This workflow searches for the biaxial strain in the (001) plane that brings the volume per atom of Ga4SbAs3 (Cm) to 25.82 Å³ (tolerance 0.03 Å³). Each run is a PET-OMat-S calculation in UPET 0.3.1. The workflow supports runs at the following settings only: 0, +0.5, +1 and +1.5 %.

The search begins with a run at 0 %. The result is 25.32 Å³. At this point the result is too low. It is known that stretching a crystal usually gives it more volume, so the search moves to +1 %, obtaining 25.65 Å³. A straight line through the last two runs reaches the target at about +1.52 %. The nearest available setting is +1.5 %, which gives 25.82 Å³. The result is close enough to 25.82 Å³, and the search stops here after three runs.